This search looked among 11 crystals with the fluorite structure for one with a maximum zone-centre phonon frequency without LO shift of 132.3 cm⁻¹, within 20.0 cm⁻¹. Candidates were calculated one after another using PBEsol in ABINIT.

The mean atomic mass was available for all candidates before the search and is shown in the following table.

| candidate | mean atomic mass (u) |
|---|---|
| ZnIn2 | 98.34 |
| NbH2 | 31.64 |
| HfO2 | 70.16 |
| PdSn2 | 114.61 |
| CeO2 | 57.37 |
| BaF2 | 58.44 |
| PbF2 | 81.73 |
| MgF2 | 20.77 |
| CoSi2 | 38.37 |
| RhSn2 | 113.44 |
| CaF2 | 26.02 |

In earlier results for crystals with the fluorite structure, those with a higher mean atomic mass mostly had a lower maximum zone-centre phonon frequency without LO shift, and this trend guided the search. The first candidate was CeO2, with a maximum zone-centre phonon frequency without LO shift of 432.6 cm⁻¹. Being too high, this pointed to a crystal with a higher mean atomic mass. The choice was PbF2, with 81.73 u, and it gave 247.8 cm⁻¹. A linear estimate from the last two results placed the target near a mean atomic mass of 96.96 u. The closest remaining candidate was ZnIn2, at 98.34 u, which gave 138.6 cm⁻¹. ZnIn2 met the target with 138.6 cm⁻¹, after three runs.